Using r2SCAN in VASP 6.6.1, we search for the share of In replaced by Al that brings the mean nearest-neighbour distance of In2TeSe (single layer) to 2.5161 Å, accepting any result within 0.0070 Å. The available settings are 0, 16.7, 50, 83.3 and 100 %, and any answer must come from this list.

Our first calculation was done at 16.7 %. It gives 2.6621 Å.

Too high, and with one run we do not know in which direction to change the setting. The second run, at 83.3 %, gives 2.5360 Å.

The last two runs define a straight line that crosses the target at about 94 %. At 100 %, the closest setting we can use, the result is 2.5197 Å.

That result falls inside the tolerance, and the search ends after three runs.